The biaxial strain in the (100) plane required for a chosen mean nearest-neighbour distance in GaIn2As2P (Imm2)

In this exercise, the biaxial strain in the (100) plane is varied until the mean nearest-neighbour distance of GaIn2As2P (Imm2) equals 2.5685 Å within 0.0008 Å. The values are calculated with PBE using Quantum ESPRESSO 7.5. Runs may be carried out at 0, +0.5, +1 and +1.5 %, and at no other settings.

Starting at 0 %, we obtain 2.5522 Å. As the value found so far is too low and stretching a crystal usually moves its atoms apart, the search continues with +1 %. The result at this setting is 2.5632 Å. Drawing a straight line through the two most recent points, we expect the target at roughly +1.48 %. The closest setting we can use is +1.5 %. It gives 2.5687 Å. This meets the target: at +1.5 % the value is 2.5687 Å, which agrees with 2.5685 Å within the tolerance. In all, three runs were needed.